**Matching a required change in volume per atom within a set of magnesium-doped crystals that contain nitrogen**

Calculations with PBEsol in VASP 6.6.1 were run on one candidate at a time to find which of 12 magnesium-doped crystals that contain nitrogen had a change in volume per atom of 0.68 %, within 0.09 %.

Values of distance to the site's neighbours for each candidate, taken from earlier calculations, were as follows.

```
candidate  crystal structure                                                              defect  mean distance to neighbours (Å)
Al3Ga3PN5               P3m1                                          Mg-doped, cell of 36 atoms                             2.09
AlN                 wurtzite                                          Mg-doped, cell of 36 atoms                             2.04
Sc3InN4                 Cmmm                                          Mg-doped, cell of 32 atoms                             2.27
Al2GaN3               Cmc2_1                                          Mg-doped, cell of 24 atoms                             2.04
ScInN2                  R-3m  Mg-doped, −2% biaxial strain in the (0001) plane, cell of 28 atoms                             2.28
Li3N                  P6/mmm  Mg-doped, +1% biaxial strain in the (0001) plane, cell of 32 atoms                             1.98
InN                 wurtzite                                          Mg-doped, cell of 36 atoms                             2.10
YScAl2N4                  C2                                          Mg-doped, cell of 32 atoms                             2.21
GaIn5N6                 P31m                                          Mg-doped, cell of 36 atoms                             2.12
AlGaB2N4                  Cm                                          Mg-doped, cell of 32 atoms                             1.94
AlBN2                   P3m1  Mg-doped, −2% biaxial strain in the (0001) plane, cell of 32 atoms                             1.92
Y2Sc5InN8               C222                                          Mg-doped, cell of 32 atoms                             2.33
```

Earlier results for magnesium-doped crystals that contain nitrogen showed that those with a larger distance to the site's neighbours mostly had a smaller change in volume per atom. This guided the choice of candidates.

1. Starting with Mg-doped GaIn5N6, the result was -0.89 %.
2. The value was too low. The search moved to a smaller distance to the site's neighbours with Mg-doped AlBN2 (1.92 Å), which gave 1.24 %.
3. The last two results, joined by a straight line, suggested a distance to the site's neighbours of about 1.97 Å. The next run was therefore for Mg-doped Li3N, at 1.98 Å, and gave 1.15 %.
4. Being too high, the value called for a crystal with a larger distance to the site's neighbours. Mg-doped AlN, at 2.04 Å, was chosen and gave 1.25 %.
5. With Mg-doped AlN, the value went the wrong way despite the rule of thumb, so distance to the site's neighbours was not the only factor. The search was continued. Since the last result exceeded the target, Mg-doped InN was tried next, as its distance to the site's neighbours of 2.10 Å was larger. It gave -0.92 %.
6. The result was below the target, so the next candidate had a smaller distance to the site's neighbours. This was Mg-doped Al3Ga3PN5 (2.09 Å), which gave 0.67 %.

This crystal met the tolerance, and the search ended with it. In total, six runs were made.